**Biaxial strain in the (0001) plane as a control on the volume per atom of ZnBe5Cd3Hg3S12 (P31m)**

Calculations with PBE in VASP serve to locate the biaxial strain in the (0001) plane at which ZnBe5Cd3Hg3S12 (P31m) reaches a volume per atom of 19.6 Å³, within 0.1 Å³. Runs are possible at -4.5, -3, -1.5 and 0 % only, so the answer has to be one of these settings.

With the setting at 0 %, the first result is 20.5 Å³.

The value so far is too high. Since stretching a crystal usually gives it more volume, the next setting is −3 %, which gives 19.6 Å³.

That result lies close enough to 19.6 Å³, so no further run is needed.